Adjusting the maximum zone-centre phonon frequency without LO shift of In2TeSe (single layer) by varying the biaxial strain in its plane

To determine the biaxial strain in its plane at which In2TeSe (single layer) attains a maximum zone-centre phonon frequency without LO shift of 208.13 cm⁻¹, within 0.70 cm⁻¹, a series of PBE calculations was carried out in VASP. Only the settings -2, -1, 0, +1 and +2 % can be examined, as the runs are restricted to these values.

At −1 %, the initial run yields 205.90 cm⁻¹.

The value is too low, but the direction of the required change is not yet known. A calculation at 0 % gives 201.86 cm⁻¹.

A straight line through the last two results reaches the target at about −1.6 %. The nearest available setting is −2 %, which gives 209.56 cm⁻¹.

The search ended without a suitable setting. The target of 208.13 cm⁻¹ lies between the results for the neighbouring settings −2 % and −1 %, but neither comes within the tolerance. The closer of the two is −2 %, with 209.56 cm⁻¹, and a straight line between the two results reaches the target at about −1.6 %.